Calculations with LDA in Quantum ESPRESSO were run on one candidate at a time to find which of 13 crystals of three elements had a density of 16.710 g/cm³, within 0.300 g/cm³. Each candidate is listed below with its mean atomic mass, which was known before the search.

| candidate | mean atomic mass (u) |
|---|---|
| AlCoW (P3_112) | 89.92 |
| MoBC (P-6m2) | 39.59 |
| LiIn2Pt (Heusler) | 107.92 |
| Na3FeO4 (Pmn2_1) | 23.60 |
| Hf5GeN8 (Pm) | 76.94 |
| Ta2NbC3 (Ima2) | 81.81 |
| ZrAgIr4 (F-43m) | 161.33 |
| ZrHf2C3 (P-3m1) | 80.71 |
| HfTiO4 (I-4m2) | 48.39 |
| Ga3InN4 (Cmmm) | 47.50 |
| HfTi2C3 (I4/mmm) | 51.71 |
| MgSnN2 (R3m) | 42.76 |
| LiCo2Ge (Heusler) | 49.36 |

For crystals of three elements, earlier results indicated that density mostly rose with mean atomic mass, with a higher mean atomic mass giving a higher density. Candidates were chosen accordingly.

Starting with AlCoW, the result was 11.606 g/cm³.

To bring the value up toward the target, ZrAgIr4 was taken next for its higher mean atomic mass of 161.33 u. The result was 16.840 g/cm³.

This crystal met the tolerance, and the search ended with it. In total, two runs were made.